## Determination of the pressure that yields a prescribed volume per atom in CdH6C2 (P2_1/c)

A sequence of runs with PET-OMat-S+D3(BJ) in UPET is carried out to identify the pressure at which the volume per atom of CdH6C2 (P2_1/c) equals 8.8 Å³ within 0.1 Å³. The settings considered here are restricted to 0, 0.5, 1 and 2 GPa.

At 0 GPa, a value of 10.2 Å³ is obtained. It is known that pressure lowers the volume per atom. With the current value too high, the calculation was therefore repeated at 1 GPa, which yielded 9.3 Å³.

A straight line through the last two runs reaches the target at about 1.56 GPa. The nearest available setting, 2 GPa, gives 8.8 Å³. The target is thus reached within the tolerance, and the search was completed after three runs.